Calculations at the HSE06@PBE level with GPAW 26.7.0 were used to find the share of Ta replaced by Nb for which the band gap of TaNO (P2_1/c) equals 3.200 eV to within 0.010 eV. The crystal structures had been relaxed beforehand with PBEsol. Only the settings 0, 25, 75 and 100 % could be sampled in the calculations.

A value of 3.087 eV resulted from the initial run at 75 %. As the result fell short of the target and one run does not indicate the direction, a second calculation was performed at 100 %, yielding 3.049 eV. Linear estimation from the last two runs gives approximately 1 %. The calculation was therefore performed at 0 %, the nearest setting available, and gave 3.289 eV. A linear estimate from the previous two runs suggests 37 %. Accordingly, 25 % was chosen as the nearest available setting, yielding 3.204 eV. This result agrees with the target within the tolerance, so that no further runs were required.